# Matching a set mean nearest-neighbour distance within crystals that contain lithium

The search covers 8 crystals that contain lithium and seeks a mean nearest-neighbour distance of 2.7840 Å, within 0.0200 Å, using r2SCAN in GPAW for one candidate after another. The candidates and their known mean atomic masses are as follows.

| candidate | structure | mean atomic mass (u) |
|---|---|---|
| K4Li2AsP | Amm2 | 34.52 |
| Li2CuPb | F-43m | 71.16 |
| LiPdSn2 | Heusler | 87.69 |
| LiZn2Rh | Heusler | 60.15 |
| LiInAuSn | F-43m | 109.36 |
| Li3TlTe3 | Pm-3m | 86.86 |
| LiH | rock salt | 3.97 |
| LiAgPtSn | F-43m | 107.15 |

Among crystals that contain lithium, a higher mean atomic mass mostly goes with a larger mean nearest-neighbour distance, according to earlier results. The search uses this to choose candidates.

A calculation for LiH, the first candidate, gives a mean nearest-neighbour distance of 2.0105 Å. Too low. A candidate with a higher mean atomic mass follows, namely Li3TlTe3 at 86.86 u, and yields 2.9993 Å. A straight line through the last two results puts the target at a mean atomic mass of about 68.81 u. Among the remaining candidates, Li2CuPb comes nearest (71.16 u) and gives 2.7719 Å. The crystal therefore fits the target, which ends the search.